Which of 10 crystals of space group P4/mmm has a formation energy of -2.2878 eV/atom, within 0.0700 eV/atom? We calculate the formation energy one candidate at a time with PBEsol in VASP 6.6.1.

We list the known mean atomic mass for each candidate here.

| candidate | mean atomic mass (u) |
|---|---|
| LaHfN2 | 86.35 |
| Ba2BiSbO6 | 70.14 |
| KLaCd2O4 | 58.35 |
| Ag2ClF | 67.55 |
| Ba2GaSbO6 | 56.21 |
| ZrZnSeO2 | 53.51 |
| Li2HfVO4 | 38.41 |
| PbSnS2 | 97.51 |
| TiTaNb2N4 | 58.83 |
| TaPtSi2 | 108.05 |

In earlier results for crystals of space group P4/mmm, candidates with a higher mean atomic mass were mostly those with a higher formation energy. This informs which one we try next.

Our first calculation, for TaPtSi2, yields -0.4686 eV/atom.

To bring the value down, the search moves to a lower mean atomic mass and takes Ba2GaSbO6 (56.21 u), which gives -2.2923 eV/atom.

This is the crystal we were after, which completes the search.